For 11 films with (010) faces, the ionisation energy is not yet known. The crystal that reaches 6.4 eV, within 0.1 eV, is located by calculating the candidates successively with r2SCAN in the unnamed plane-wave code.

Previous calculations have established the band gap of all candidates. The values are collected in the table that follows.

```
candidate        crystal structure    film  band gap (eV)
MgHgS2(010)                     Cm   8.2 Å           2.20
Al2Ga2AsP3(010)                 Cm   5.9 Å           0.73
RuAs2(010)                    Pnnm  15.4 Å           0.32
YCN(010)                      C2/m   3.7 Å           0.22
InAgS2(010)                 Pna2_1   8.2 Å           1.65
AlInP2(010)                 Pmc2_1  13.8 Å           1.73
CsCN(010)                     Amm2  17.2 Å           4.77
Ba3IrO6(010)                  C2/m  12.0 Å           0.48
GaIn2AsP2(010)                  Cc   6.2 Å           0.79
AlGa3PN3(010)                   Cm   5.0 Å           1.71
LaInCu2O4(010)                C2/m   3.6 Å           2.04
```

For films with (010) faces, previous results indicate that the ionisation energy is mostly higher where the band gap is larger. The choice of the next candidate is based on this trend.

Ba3IrO6(010) is calculated first and gives 3.9 eV. A larger band gap is called for, as the last value was too low. For MgHgS2(010), with a band gap of 2.20 eV, the calculation gives 6.4 eV. Its value lies within the tolerance, and this crystal is accordingly the one that was sought. The search required two runs.